A bulk modulus of 111.0 GPa, to within 3.0 GPa, is sought among 11 crystals that contain indium. One candidate at a time is calculated with MACE-MPA-0 in MACE.

Values of the formation energy are available for all candidates from earlier calculations. They are set out in the following table.

| candidate | structure | formation energy (eV/atom) |
|---|---|---|
| LaIn2BiO6 | P-3m1 | −2.0932 |
| In6Sb2As2PN | P1 | −0.0841 |
| GaIn3Sb4 | P-43m | −0.1258 |
| InCuO2 | P6_3/mmc | −1.2763 |
| Al2Ga3InSb4As2 | C2 | 0.0329 |
| Al2In4Sb3As3 | C2 | −0.2097 |
| La3InN | Pm-3m | −0.9036 |
| In2Ag8AuSb | Amm2 | −0.0111 |
| GaInAg2O4 | P2/m | −1.2544 |
| Al2GaIn4As7 | R3m | −0.2968 |
| GaInTeS | Pm | −0.3945 |

Earlier results for crystals that contain indium show that a higher formation energy mostly goes with a lower bulk modulus. This is used to guide the choice of candidates. A first calculation is made for GaIn3Sb4, giving 43.0 GPa. The value falls short of the target. Next, InCuO2 is chosen for its lower formation energy (−1.2763 eV/atom), and 109.0 GPa is obtained. This is the crystal that was sought, and the search ends after two runs.